Which of 13 crystals of two elements has an effective electron mass of 0.23 mₑ, within 0.03 mₑ? The effective electron mass is calculated with r2SCAN in VASP for one candidate at a time. The geometries had been optimized with PBEsol prior to the calculations reported here. The following table reports the minimum direct gap of each candidate from earlier calculations.

| candidate | structure | minimum direct gap (eV) |
|---|---|---|
| SiO2 | I4/mmm | 6.031 |
| Si5Sn | Imm2 | 0.766 |
| Si3Ge7 | R3m | 0.874 |
| TiO2 | P6_222 | 3.935 |
| SiO2 | Fddd | 6.308 |
| WS3 | P2_1/c | 1.093 |
| AlN | wurtzite | 4.848 |
| MgO | wurtzite | 4.141 |
| Al4C3 | R-3m | 2.380 |
| Sn3N4 | P31c | 0.742 |
| Y2O3 | Ia-3 | 4.785 |
| Sc2O3 | R3m | 4.090 |
| Si3Ge5 | P-43m | 0.736 |

For crystals of two elements, earlier results indicate that the minimum direct gap and the effective electron mass mostly rise together: a larger minimum direct gap tends to accompany a larger effective electron mass. The choice of candidates follows this.

The search starts with Sn3N4, whose effective electron mass comes out as 0.13 mₑ. Too low a value calls for a larger minimum direct gap, so WS3 (1.093 eV) follows. It gives 0.43 mₑ. A linear estimate from the last two results puts the target near a minimum direct gap of 0.859 eV. The nearest remaining candidate is Si3Ge7 (0.874 eV), which yields 0.23 mₑ. This crystal matches the target 0.23 mₑ, so the search stops here after three runs.